Calculations with PBE in GPAW determine at which biaxial strain in the (001) plane the density of Ir2SiGe (P2_1) reaches 13.986 g/cm³, to within 0.020 g/cm³. Only the settings -1.5, -0.75, 0, +0.75 and +1.5 % can be computed.

At +0.75 %, the first run yields 14.079 g/cm³.

The value so far is too high. Since stretching a crystal usually lowers its density, the next run uses +1.5 %, which gives 13.984 g/cm³.

This matches the target within the tolerance. The search ends here, after two runs.

Exactly 13.986 g/cm³ would follow at about +1.484 %, by interpolation between the runs.